### Screening crystals of space group R3m for a given minimum direct gap

One candidate at a time, revPBE calculations in SIESTA 5.4.2 give the minimum direct gap of 8 crystals of space group R3m, until one reaches 2.7 eV within 0.1 eV.

For each candidate, the mean nearest-neighbour distance is already known from previous calculations:

\begin{tabular}{lr}
\hline
candidate & mean nearest-neighbour distance (Å) \\
\hline
LaCuNCl & 2.09 \\
Zn5Te2Se2S & 2.51 \\
LaCuSbCl & 2.53 \\
LaCuPCl & 2.36 \\
SnPbTeS & 3.05 \\
Si3SnO8 & 1.65 \\
TiSi3O8 & 1.65 \\
LaCuAsCl & 2.43 \\
\hline
\end{tabular}

The choice of candidate follows a pattern seen earlier for crystals of space group R3m. Where the mean nearest-neighbour distance is larger, the minimum direct gap is mostly smaller.

The calculation for LaCuAsCl, the first candidate, gives 2.0 eV. Too low. The next candidate should have a smaller mean nearest-neighbour distance, so we take LaCuNCl (2.09 Å). Its result is 2.3 eV. This is too low, so a crystal with a smaller mean nearest-neighbour distance is next: Si3SnO8, with 1.65 Å. It gives 2.7 eV. With a value this close to the target of 2.7 eV, this crystal is the answer, found after three runs.